## Setting the density of TaW2 (Fmmm) through the choice of biaxial strain in the (001) plane

At which biaxial strain in the (001) plane does the density of TaW2 (Fmmm) come to 18.619 g/cm³, within 0.020 g/cm³? This is determined with EAM in LAMMPS. Computations were restricted to -0.75, 0, +0.75 and +1.5 %.

A first run at 0 % gives 18.464 g/cm³. −0.75 % is chosen next because the value is too low and stretching a crystal usually lowers its density. It gives 18.627 g/cm³. This lies within tolerance, so the search stops after two runs.